The question is which of 11 crystals that contain indium has a minimum direct gap of 1.5 eV, within 0.1 eV. The minimum direct gap is calculated for one candidate at a time with PBE in SIESTA. All structures were relaxed with PBEsol before these calculations were carried out. The known values of mean atomic mass for all candidates are given in the following table.

| candidate | mean atomic mass (u) |
|---|---|
| AlIn2N3 (Cmc2_1) | 49.77 |
| Y2ScInO6 (R3) | 43.36 |
| YAlInN3 (C2/m) | 45.45 |
| ScInN2 (Cm) | 46.95 |
| Al4Ga3InN8 (Pm) | 34.00 |
| ScInO3 (R3c) | 41.55 |
| In2AsP (R3m) | 83.88 |
| Zn2Al3InO8 (R-3m) | 32.47 |
| Al3GaIn2N6 (Cm) | 38.70 |
| GaInO3 (R32) | 46.51 |
| ScInN2 (P4/mmm) | 46.95 |

For crystals that contain indium, earlier results show that a higher mean atomic mass mostly goes with a smaller minimum direct gap. This was used to guide the choice.

Starting with Y2ScInO6, a value of 4.1 eV is found.

Too high a value is obtained, so the search moves to a higher mean atomic mass. In2AsP, at 83.88 u, gives 0.2 eV.

To bring the result up, AlIn2N3 was tried, having a lower mean atomic mass of 49.77 u. It gives 1.1 eV.

As the result is below the target, YAlInN3 was chosen next for its lower mean atomic mass (45.45 u). This gives 1.8 eV.

This is too high, so a crystal with a higher mean atomic mass is taken next: ScInN2 (Cm), with a mean atomic mass of 46.95 u. It gives 1.5 eV.

This is therefore the crystal that was being looked for, with the target of 1.5 eV met within tolerance.